# Screening crystals of space group I-4 for a target band gap

Which of 8 crystals of space group I-4 has a band gap of 2.0 eV, within 0.1 eV? Candidates are calculated one at a time with PBE0 in the unnamed code. Crystal structures come from a prior relaxation with r2SCAN.

Candidates and their known mean atomic mass:

| candidate | mean atomic mass (u) |
|---|---|
| Zn2SiGeAs4 | 66.40 |
| Sc2TaNbO8 | 40.98 |
| Sc2TaVO8 | 37.48 |
| Zn2SiGeP4 | 44.42 |
| Zn2SiGeSb4 | 89.81 |
| GaInCu2Se4 | 78.44 |
| GaInCu2Te4 | 102.75 |
| Sc2TaBiO8 | 50.65 |

In earlier results on crystals of space group I-4, mean atomic masses and band gaps mostly move in opposite directions, a higher mean atomic mass going with a smaller band gap. The search relies on this. Sc2TaBiO8 comes first and gives 3.8 eV. To lower the result, GaInCu2Se4 is tried, with a higher mean atomic mass of 78.44 u. It gives 1.7 eV. Next, with a lower mean atomic mass: Zn2SiGeAs4 (66.40 u), giving 2.0 eV. The search stops here, since this crystal matches 2.0 eV.